For Al2Ga2AsP3 (Pm), I searched for the strain along [100] under uniaxial stress that brings the band gap to 0.98 eV ± 0.01 eV. All runs used PBEsol in Quantum ESPRESSO. I can only run calculations at the following settings: 0, +1.2, +2.4 and +3.6 %.

At 0 %, the first result was 1.16 eV. I started at the end of the available range and got a value that was too high. That leaves only the settings on one side, and I continued with +1.2 %, which gave 1.11 eV.

The linear estimate from the two latest runs is +4.3 %. Taking the nearest setting, +3.6 %, I obtained 0.98 eV. The result lies within the tolerance of the target, so no further runs are needed.

For reference, I collect every run from this section below, in the order they were carried out.

```
strain (%)  band gap (eV)
0                    1.16
1.2                  1.11
3.6                  0.98
```